Pressure as a handle on the volume per atom of V2GeSn (Pmmm)

I looked for the pressure that brings the volume per atom of V2GeSn (Pmmm) to 14.94 Å³, within 0.05 Å³, using PBEsol in VASP. For reference, the setup only allows runs at 0, 4, 8 and 12 GPa.

The first run, at 0 GPa, gives 15.69 Å³. The current value is too high, and pressure lowers the volume per atom. That makes 8 GPa the sensible next step. It gave 14.91 Å³. Good enough, as it's inside the tolerance, and the search ends there. Interpolated between the runs, the setting for exactly 14.94 Å³ is about 7.69 GPa.